The question was at which strain along [010] under uniaxial stress the uniaxial stress of TaNbCN (Pmm2) would reach 6.7 GPa, within 1.0 GPa. Calculations with PET-OMat-S in UPET were used to answer it. No settings other than -2, -1, +1 and +2 % could be used for the runs.

The search began at −1 %, where the value came out at −7.1 GPa. So far the result had been too low. It is known that more stretching needs more tensile stress. The search therefore moved to +2 %, and this gave 12.8 GPa. A straight line through the last two runs reached the target at about +1.1 %. The nearest available setting was +1 %, which gave 6.6 GPa. The result was therefore close enough to the target of 6.7 GPa, and no further runs were made.